Search among crystals that contain nitrogen for a crystal with a given shear modulus

Aim: a crystal among 10 crystals that contain nitrogen with a shear modulus of 60 GPa, within 4 GPa. Method: r2SCAN in the unnamed code, one candidate at a time. The table below lists the volume per atom of each candidate, taken from earlier calculations.

| candidate | structure | volume per atom (Å³) |
|---|---|---|
| TaN | wurtzite | 12.94 |
| In4P3N | P-43m | 22.87 |
| MgSnN2 | P3m1 | 14.03 |
| Ta2MoN3 | P-6 | 11.21 |
| InBPN | P3m1 | 13.88 |
| Th2BrN2Cl | P4mm | 20.65 |
| YAlN2 | P4/mmm | 12.08 |
| Y2Sc5AlN8 | P4/mmm | 11.94 |
| Sc5GaN6 | P-6m2 | 13.01 |
| Nb2VCN2 | P-6m2 | 10.33 |

Guide for the search: among crystals that contain nitrogen, earlier results show that a larger volume per atom mostly comes with a lower shear modulus.

The first candidate is In4P3N, which gives 36 GPa. With the result below the target, I go to a smaller volume per atom and calculate Th2BrN2Cl (20.65 Å³). It gives 39 GPa. Too low. The next candidate has a smaller volume per atom: MgSnN2 (14.03 Å³). The result is 63 GPa. This crystal is the one I was looking for, so the search ends here.